This search asks which pressure gives NaLaZr2O6 (Pmm2) a volume per atom of 13.99 Å³, with a tolerance of 0.04 Å³. The answer comes from a series of calculations with SevenNet-0 in SevenNet. Only 0, 3, 6 and 9 GPa are available as settings for the runs, and any answer must be chosen from among them.

Our first calculation, at 3 GPa, yields 14.30 Å³.

Because the current value is too high, we need to push it the other way. Here a basic physical fact helps: pressure lowers the volume per atom. Following it, we choose 6 GPa and obtain 14.00 Å³.

This is close enough to 13.99 Å³ to count as a match, so no further runs are needed. In total we made two runs.